Finding the strain along [001] under uniaxial stress that gives Mg2SiO4 (spinel) a wanted minimum direct gap

Our aim is to tune the strain along [001] under uniaxial stress until the minimum direct gap of Mg2SiO4 (spinel) equals 4.82 eV within 0.01 eV, with every step computed using PBEsol in VASP 6.6.1. Runs can be made at 0, +0.8, +1.6 and +2.4 %, but not at values in between or beyond these.

The search opens with a run at 0 %, and the result is 4.93 eV. The first run already used a setting at one end of the available range, and its value came out too high. Only settings on one side of it are therefore left to try, so the search moves on to +0.8 %, which gives 4.88 eV.

A straight line through the last two runs reaches the target at about +1.76 %. The nearest available setting is +1.6 %, and there the result is 4.82 eV. This meets the target of 4.82 eV within the tolerance, and so the search is finished.

The following table brings together all of these runs and keeps them in the order in which they were made.

| strain (%) | minimum direct gap (eV) |
|---|---|
| 0 | 4.93 |
| 0.8 | 4.88 |
| 1.6 | 4.82 |